Using VASP 6.6.1 and LDA, we look for the strain along [0001] under uniaxial stress at which the calculated volume per atom of SiGe (R-3m) equals 21.079 Å³, allowing a deviation of 0.010 Å³. The set of possible settings is fixed: runs can be made at 0, +0.5, +1 and +1.5 %, but not at any other value.

At 0 %, where we start, the calculation gives 20.872 Å³.

Our current result is too low, and we know that stretching a crystal usually gives it more volume. This tells us which side of the range to search, and the next run, with +1 %, gives 21.013 Å³.

The linear estimate based on the last two runs is about +1.47 %. Since +1.5 % is the nearest setting we have, we run there and find 21.084 Å³.

The value 21.084 Å³ at +1.5 % meets the target, so we stop here, having made three runs.